Screening films with (11-20) faces for a crystal with a given electron affinity

Among 14 films with (11-20) faces, we look for an electron affinity of 3.67 eV, within 0.09 eV, by computing one candidate at a time with PBEsol in VASP.

Earlier calculations provide the band gap of each candidate, listed in the following table.

| candidate | crystal structure | film | band gap (eV) |
|---|---|---|---|
| HfSiC2(11-20) | P3m1 | 8.3 Å | 0.93 |
| AlB4As5(11-20) | R3m | 7.0 Å | 0.45 |
| MgGeN2(11-20) | R-3m | 7.4 Å | 0.33 |
| NaLuS2(11-20) | R-3m | 7.7 Å | 2.50 |
| Mg3P2(11-20) | P-3m1 | 6.2 Å | 0.66 |
| SrBiSbO6(11-20) | P312 | 8.2 Å | 0.99 |
| Al2Ga3P4N(11-20) | R3m | 3.7 Å | 2.26 |
| Mg4TeSeS2(11-20) | P3m1 | 6.3 Å | 2.57 |
| ZnS(11-20) | wurtzite | 3.8 Å | 3.16 |
| Zn4CdSeS4(11-20) | R3m | 7.8 Å | 2.09 |
| ZnGaTlO4(11-20) | R3m | 8.5 Å | 0.50 |
| Cd5Se2S3(11-20) | R3m | 4.2 Å | 2.02 |
| CaCuP(11-20) | P6_3/mmc | 6.0 Å | 0.51 |
| MgSiAs2(11-20) | P3m1 | 4.0 Å | 1.32 |

The choice of candidates follows a trend seen in earlier results for films with (11-20) faces. In these, a larger band gap usually comes with a smaller electron affinity.

We start with SrBiSbO6(11-20) and obtain an electron affinity of 5.92 eV. The result lies above the target, which points to ZnS(11-20) with its larger band gap of 3.16 eV. It yields 3.13 eV. From a straight line through the two most recent results, the target corresponds to a band gap of about 2.74 eV. The closest remaining crystal is Mg4TeSeS2(11-20) (2.57 eV), with a result of 3.17 eV. This is too low, so we turn to a crystal with a smaller band gap: Cd5Se2S3(11-20), with a band gap of 2.02 eV, gives 3.85 eV. A straight line through the last two results puts the target at a band gap of about 2.17 eV. Of the remaining candidates, Zn4CdSeS4(11-20) comes closest (2.09 eV) and gives 3.86 eV. Contrary to the rule of thumb, Zn4CdSeS4(11-20) takes the value further from the target. The band gap evidently does not decide the outcome alone, and the search goes on. To bring the value down, we move to Al2Ga3P4N(11-20), which has a larger band gap (2.26 eV). Its result is 3.65 eV. The value matches the target of 3.67 eV within the tolerance, so this crystal ends the search after six runs.